# Which of the crystals that contain strontium has the wanted maximum zone-centre phonon frequency without LO shift

Calculations with SevenNet-l3i5 in SevenNet, one candidate at a time, should find which of 13 crystals that contain strontium has a maximum zone-centre phonon frequency without LO shift of 392.82 cm⁻¹ within 20.00 cm⁻¹.

We know the volume per atom of each candidate from earlier calculations, and the table shows these values.

```
candidate	volume per atom (Å³)
SrTiGaIr (F-43m)	17.765
Sr2Si2GeO8 (P4bm)	13.617
Sr2HfTiO6 (P4mm)	13.383
BaSrTi2S6 (P-6m2)	22.823
Sr2NF (Fd-3m)	19.338
Sr5AlHg4 (P4/mmm)	32.141
SrAl2SnO6 (R32)	10.744
SrZr2PbO6 (I-42m)	14.511
Sr2NbBiO6 (P4/mmm)	15.622
Sr2AgAuO4 (C2/m)	16.305
SrCa2Zr3O9 (P4/mmm)	14.547
KSrZrNbO6 (F-43m)	14.097
SrZr2SnO6 (Pmm2)	15.058
```

To choose among the candidates, the search uses what earlier results show for crystals that contain strontium, namely that a larger volume per atom mostly comes with a lower maximum zone-centre phonon frequency without LO shift.

We begin with SrZr2SnO6 and obtain 689.72 cm⁻¹. Too high, so we pick a crystal with a larger volume per atom, namely BaSrTi2S6 at 22.823 Å³. It yields 388.63 cm⁻¹. This value meets the target of 392.82 cm⁻¹, so the search has found its crystal.